Goal: find the number of layers at which the band gap of MoSe2 (P6_3/mmc) reaches 1.08 eV, within 0.04 eV. We run PBE+D2 calculations in Quantum ESPRESSO. We take structures that were relaxed beforehand with PBE+D3(BJ), not with the method of these calculations. The only settings we can calculate are 1, 2, 3 and 4 layers.

First run at 3 layers: 0.93 eV. Too low so far, and the direction is unclear from a single run. We add a run at 2 layers: 1.10 eV. This is within the tolerance, so the search stops here.